### Searching among crystals of space group Pm-3m that contain arsenic for a wanted transverse speed of sound

There are 10 crystals of space group Pm-3m that contain arsenic to choose from. The target is a transverse speed of sound of 2.74 km/s, with a tolerance of 0.06 km/s. The candidates are calculated one after another with PET-OMat-S in UPET. The following table gives the mean atomic mass of each candidate, which is already known.

```
candidate  mean atomic mass (u)
Al4SbAs3                     57
Sc4As3P                      54
GaAl3As4                     56
Ca3GeAs                      54
Sc4AsP3                      43
As                           75
Al4As3P                      45
Al4AsP3                      34
Ca3AsBr3                     62
Ga3AlAs4                     67
```

Among crystals of space group Pm-3m that contain arsenic, a higher mean atomic mass mostly goes with a lower transverse speed of sound. This is known from earlier results. It helps us choose the next candidate.

1. I started with Sc4As3P. The calculation gives 3.44 km/s.
2. This result is too high. So the next candidate should have a higher mean atomic mass. I chose Ga3AlAs4, with a mean atomic mass of 67 u. It gives 2.15 km/s.
3. From the last two results, a straight line points to a mean atomic mass near 61 u. Among those left, Ca3AsBr3 has the closest value, 62 u. The calculation gives 2.62 km/s.
4. A linear estimate from the last two results gives a mean atomic mass of about 61 u. The closest remaining candidate is Al4SbAs3, at 57 u. Its result is 2.45 km/s.
5. The rule of thumb did not work for Al4SbAs3. Its result moved away from the target. Clearly, the mean atomic mass is not the only factor. The search goes on. Since the value is too low, the search moves to a lower mean atomic mass. The next candidate is GaAl3As4, with 56 u. It gives 2.73 km/s.

This crystal meets the target. No further candidates need to be checked.